Calculations with PBE in CP2K 2026.2 were used to locate the biaxial strain in its plane at which the film height of Pt4SnSe10 (single layer) came to 3.015 Å, within 0.006 Å. Only the settings 0, +1, +2 and +3 % were available for the calculations.

We started at 0 % and obtained 3.052 Å. An extreme setting was used first, and its result was too high. This left settings on one side only. Of these, +1 % was calculated next, with a result of 3.015 Å. The target of 3.015 Å was thus met within the tolerance, and no further runs were made.